# Adjusting biaxial strain in the (001) plane to reach a target in-plane stress for Fe2Ni (I4/mmm)

At which biaxial strain in the (001) plane does the in-plane stress of Fe2Ni (I4/mmm) come to 2.4 GPa within 0.5 GPa? This was determined from a series of PET-OMat-S calculations performed with UPET 0.3.1. Runs are available at -2, -1, +1 and +2 % and at no other settings.

The initial setting of +2 % results in 4.2 GPa.

The current value is too high. As more stretching needs more tensile stress, the appropriate next setting is +1 %, and this yields 2.3 GPa. As this falls within the tolerance, the search stops, having taken two runs in total.